Goal: a minimum direct gap of 3.023 eV for SrTe (rock salt), within 0.010 eV, by varying the pressure. All runs use HSE06@PBE in GPAW 26.7.0. Geometries were relaxed with PBEsol in a preceding step. Calculations can be run at 0, 1, 2 and 4 GPa and at no other settings.

Starting at 0 GPa, the result is 3.236 eV. Result of the first run, at the edge of the range: too high. The search therefore moves to the only side left and runs 2 GPa, obtaining 3.124 eV. Drawing a straight line through the last two runs puts the target at about 3.8 GPa. The run at 4 GPa, nearest to it, gives 3.017 eV. This is within the tolerance, so the search ends.